The task is to find the share of Br replaced by Cl at which Zn2PBr (P3m1) has a volume per atom of 22.18 Å³, within 0.06 Å³. Calculations with PET-OMat-S+D3(BJ) in UPET 0.3.1 provide the answer. For this task, you pick your runs from 0, 33.3, 66.7 and 100 % and from nothing else.

You start at 66.7 % and obtain 22.60 Å³. Too high, and with only one point you cannot tell the direction. The next run, at 100 %, gives 22.14 Å³. This lies within the tolerance, so the search stops. Between the runs, the value would hit exactly 22.18 Å³ near 97.1 %.